### Finding the share of Zn replaced by Mg that gives Zn3HgSe2S2 (Cm) the wanted lattice parameter a

This section asks which share of Zn replaced by Mg gives Zn3HgSe2S2 (Cm) a lattice parameter a of 4.2276 Å, within 0.0060 Å. Each run is a PBE calculation in SIESTA. We can run calculations at 0, 33.3, 50, 83.3 and 100 %, and at no other settings.

We start at 100 %, which gives 4.2380 Å. With the first run already at an end of the range and its value too high, there was just one direction left to go. Moving that way to 50 % gave 4.1613 Å.

Since the results at 50 % and 100 % bracket the target, the next run is at 83.3 %, in between. It yields 4.2086 Å. Between 83.3 % and 100 %, which sit next to each other among the available settings, the result crosses the target of 4.2276 Å. Neither one falls within the tolerance, though, so the search stops without a match. 100 % comes closest with 4.2380 Å, and a straight line between the two would hit the target near 94 %.